### How the pressure sets the Fermi velocity of FePt (P4/mmm)

The question here is at which pressure the Fermi velocity of FePt (P4/mmm) comes to 5.28 ×10⁵ m/s, to within 0.02 ×10⁵ m/s. Calculations with vdW-DF2 in SIESTA 5.4.2 are used to find it. The crystal structures were not relaxed with the same method. That step had already been done with PBE. We are restricted here to a fixed set of settings, namely 0, 5, 10 and 20 GPa.

At 0 GPa, the first calculation yields 5.15 ×10⁵ m/s. Since the first run sat at an extreme setting and gave too low a value, only one direction is left to search. The next run used 5 GPa. It gave 5.29 ×10⁵ m/s. With this, the target of 5.28 ×10⁵ m/s is met within the tolerance, and we stop.